The goal is to find the strain along [110] under uniaxial stress that gives ZnGa4CdO8 (F-43m) a transverse strain of 0.374 %, within 0.080 %. Calculations with PBEsol in VASP 6.6.1 are used for this. The set of possible settings is -2.4, -1.2, +1.2 and +2.4 %, and no others can be run.

At -2.4 %, the first run gives 0.794 %.

So far the result is too high. Since a crystal that is stretched in one direction usually shrinks across it, the next setting should be -1.2 %. The run with -1.2 % gives 0.400 %.

This result is within the tolerance of the target. The search ends here.